**K2MnF4 (I4/mmm): the biaxial strain in the (001) plane needed for a wanted band gap**

The aim is to find the biaxial strain in the (001) plane at which K2MnF4 (I4/mmm) has a band gap of 2.025 eV, to within 0.004 eV. I use PBEsol in the unnamed code. I can run calculations only at the following settings: -1, -0.5, 0, +0.5 and +1 %.

My first run is at 0 %. It gives 2.064 eV. This is too high. A single run does not tell me the direction, so I add a run at +1 % and get 2.026 eV. This meets the target within the tolerance, which ends the search after two runs.